# Pressure as a control on the lattice parameter a of C (diamond)

For C (diamond), the goal is a lattice parameter a of 3.533 Å within 0.002 Å, and the pressure that gives it is sought through PBEsol calculations in VASP 6.6.1. Runs are possible at 0, 4, 8 and 12 GPa only, so the answer has to be one of these settings.

A first run is made at 0 GPa and gives 3.557 Å.

With the value too high, the choice of the next setting follows from the fact that pressure usually shortens the lattice parameters. It is 4 GPa, with a result of 3.546 Å.

Linear estimation from the last two runs gives about 8.7 GPa. At 8 GPa, the closest setting available, the result is 3.536 Å.

Further along in the same direction, the run at 12 GPa gives 3.527 Å.

None of the settings meets the tolerance. The results for 8 GPa and 12 GPa, which are neighbours, lie on either side of 3.533 Å. Closest is 8 GPa with 3.536 Å, and linear interpolation between the two places the target near 9.3 GPa.